The task is to pick from 10 films that contain tin the one whose work function is 3.957 eV, to within 0.080 eV. Each candidate in turn is calculated with PBEsol, using VASP 6.6.1. Earlier calculations give the mean nearest-neighbour distance of each candidate:

| candidate | crystal structure | film | mean nearest-neighbour distance (Å) |
|---|---|---|---|
| AuSn(110) | CsCl type | 7.4 Å | 2.966 |
| SnC(11-20) | R-3m | 7.1 Å | 1.805 |
| Na2MgSn(10-10) | P6_3/mmc | 8.7 Å | 2.967 |
| RbSn3(0001) | P6_3/mmc | 8.1 Å | 3.122 |
| HfSn(11-20) | R-3m | 8.0 Å | 2.964 |
| CoCuSn(11-20) | P6_3/mmc | 6.4 Å | 2.557 |
| Al3Ni5Sn2(110) | – | 10 Å, Sn at the surface | 2.459 |
| CoSn2(101) | I4/mcm | 6.1 Å | 2.575 |
| NiCu2Sn(010) | P2_1/m | 6.4 Å | 2.551 |
| CaSn(010) | Cmcm | 17.2 Å | 3.078 |

A guide for films that contain tin: when the mean nearest-neighbour distance is larger, the work function is mostly smaller. Earlier results show this.

The first candidate is AuSn(110). Its work function comes out as 4.477 eV. The result exceeds the target, so a larger mean nearest-neighbour distance is needed. RbSn3(0001) has 3.122 Å and gives 2.250 eV. With a straight line through the last two results, we expect the target near a mean nearest-neighbour distance of 3.002 Å. We take Na2MgSn(10-10) (2.967 Å) and get 3.185 eV. The search stopped after three runs without a match. The guiding rule and the results place the wanted mean nearest-neighbour distance between 2.966 Å and 2.967 Å. No untried crystal lies in this interval. The closest value, 4.477 eV, belonged to AuSn(110).